Our target is a volume per atom of 18.33 Å³ for Ti2GeSnO8 (P3), with a tolerance of 0.20 Å³. The quantity to vary is the pressure. Calculations are done with MACE-MPA-0 in MACE. The calculations are limited to the settings 0, 1.5, 3 and 6 GPa.

Start with a run at 1.5 GPa. This gives 21.44 Å³.

Physics helps here: pressure lowers the volume per atom. The current value is too high. So we move to 6 GPa. Its result is 18.39 Å³. That is close enough to 18.33 Å³. No further run is needed.